### Selecting a crystal by its minimum optical phonon frequency from among crystals of space group Cmcm

The task is to find, among 9 crystals of space group Cmcm, a crystal with a minimum optical phonon frequency of 193 cm⁻¹, within 6 cm⁻¹. Candidates are calculated one after another with r2SCAN in VASP.

The volume per atom of each candidate is known from earlier calculations and is listed in the following table.

\begin{tabular}{lr}
\hline
candidate & volume per atom (Å³) \\
\hline
ZrSi & 17.616 \\
HfPd & 18.373 \\
HfPt & 18.543 \\
Si & 21.648 \\
VB & 8.989 \\
TiSi2 & 14.187 \\
TiSi & 14.772 \\
CsAuSe & 36.891 \\
CaSi & 23.768 \\
\hline
\end{tabular}

For crystals of space group Cmcm, earlier results indicate that a larger volume per atom mostly goes with a lower minimum optical phonon frequency, and the choice of candidates is guided by this. We begin with HfPd, which gives 88 cm⁻¹. Too low. We move to a smaller volume per atom and take VB, whose volume per atom is 8.989 Å³. The result is 283 cm⁻¹. From the last two results, a linear estimate places the target near a volume per atom of 13.320 Å³. TiSi2, with 14.187 Å³, is the nearest candidate left and gives 199 cm⁻¹. This crystal is therefore the one that was sought, and the search ends here.